For Zn2TeSe (P3m1), the question is which share of Zn replaced by Al yields a lattice parameter a of 4.135 Å within 0.001 Å. Calculations with PET-OMAD-S, carried out in UPET 0.3.1, provide the answer. No settings other than 0, 5.56, 12.5 and 25 % were considered in the runs.

A first calculation at 0 % gives a value of 4.132 Å. With the extreme setting already giving too low a value, the search can only proceed in one direction. The next run therefore uses 12.5 %, and the value it gives is 4.151 Å. The target lies between the results at 0 % and 12.5 %, so the next run is at 5.56 %, between the two. It gives 4.135 Å. That result is close enough to the target, so no further runs are needed. In total the search took three runs.